We want to find the biaxial strain in the (010) plane at which ZrHfN2 (Pmma) has a mean nearest-neighbour distance of 2.201 Å, give or take 0.004 Å. To find it, we run PBE calculations in VASP 6.6.1. The available settings are limited to -3.6, -2.4, -1.2 and 0 %.

Starting at 0 %, the result is 2.284 Å.

Our current value is too high, and stretching a crystal usually moves its atoms apart. The search therefore moves to -1.2 %, which gives 2.256 Å.

The last two runs, joined by a straight line, put the target at roughly -3.6 %. At -3.6 %, the closest setting to that, the result is 2.203 Å.

That is within the tolerance, so the search ends here.